# Biaxial strain in the (001) plane needed for a chosen volume per atom in LaLuAl2O6 (I-42m)

This search uses PBE in the unnamed code to find out at which biaxial strain in the (001) plane the volume per atom of LaLuAl2O6 (I-42m) comes to 10.93 Å³, within 0.02 Å³. For this, the options are 0, +1, +2 and +3 %, with nothing outside that list.

Run one is at 0 % and comes out at 10.67 Å³.

+1 % comes next, because the value is too low and stretching a crystal usually gives it more volume. This run gives 10.80 Å³.

A linear estimate from the last two runs points to about +2.0 %. The closest setting we can use is +2 %, and it gives 10.94 Å³.

This result is within tolerance, and the search is done.

Here are all the runs from above, in the order they were carried out.

```
strain (%)	volume per atom (Å³)
0	10.67
1	10.80
2	10.94
```